### Finding the shear strain between [1-100] and [0001] at which Bi5SbSe6 (P3m1) has a desired mean nearest-neighbour distance

Calculations with LDA in SIESTA were used to locate the shear strain between [1-100] and [0001] at which the mean nearest-neighbour distance of Bi5SbSe6 (P3m1) came to 2.897 Å, within 0.002 Å. Only the settings 0, +2.25, +4.5 and +6.75 % were available for the calculations.

The first run, at 0 %, gave 2.921 Å. With the first result too high at an end of the available range, all remaining candidates lay on a single side. +2.25 % was tried next and gave 2.910 Å.

Drawing a straight line through the last two points gave an estimate of about +4.9 %. The nearest available setting was +4.5 %, which gave 2.898 Å. With this value within the tolerance, the search ended.

The runs described above were made in the order shown below.

| strain (%) | mean nearest-neighbour distance (Å) |
|---|---|
| 0 | 2.921 |
| 2.25 | 2.910 |
| 4.5 | 2.898 |